We are given 10 crystals of space group Imm2. We look for one whose minimum direct gap equals 3.1 eV to within 0.1 eV. Each candidate is calculated separately with r2SCAN in VASP 6.6.1. Each candidate's mean atomic mass is given below. These values are known before the search begins.

\begin{tabular}{lr}
\hline
candidate & mean atomic mass (u) \\
\hline
ZnCd2SeS2 & 72.22 \\
Cd3Se2S & 87.87 \\
ScGa2InO6 & 39.52 \\
Zr2Si3O10 & 28.45 \\
Al2GaB2As5 & 51.99 \\
In5As4P & 90.48 \\
Cd3TeSeS & 95.98 \\
In2B3As5 & 63.67 \\
Ge2N2O & 37.85 \\
LaAl2BiO6 & 49.78 \\
\hline
\end{tabular}

Among crystals of space group Imm2, a higher mean atomic mass mostly goes with a smaller minimum direct gap. This is known from earlier results. It helps us choose the next candidate.

1. We start with In5As4P. The calculation gives 0.2 eV.
2. The last result lies below the target. We pick Al2GaB2As5, since its mean atomic mass of 51.99 u is lower. Its result is 0.7 eV.
3. This is too low. So we choose a crystal with a lower mean atomic mass: Zr2Si3O10, with 28.45 u. It gives 6.0 eV.
4. A straight line through the last two results puts the target at a mean atomic mass of about 41.33 u. Of the remaining crystals, ScGa2InO6 comes nearest, with 39.52 u. It gives 3.0 eV.

The value matches the target within the tolerance. This crystal is the one sought, found after four runs.